For HfSnSe4 (single layer), we seek the share of Se replaced by S that brings the mean nearest-neighbour distance to 2.6149 Å, allowing a deviation of 0.0030 Å. The values come from CP2K calculations with PBE. Calculations are available at 0, 37.5, 50, 75 and 100 % and at no other settings.

We begin at 0 %, where the calculation yields 2.7124 Å. The first run was placed at one end of the range of settings, and its result came out too high. Only settings on one side are left to try, so the search moves to 37.5 %, which gives 2.6232 Å. Still short of the target after a step in the correct direction, the search continues at 50 %, which gives 2.6154 Å. With this result inside the tolerance, the search stops here, having taken three runs.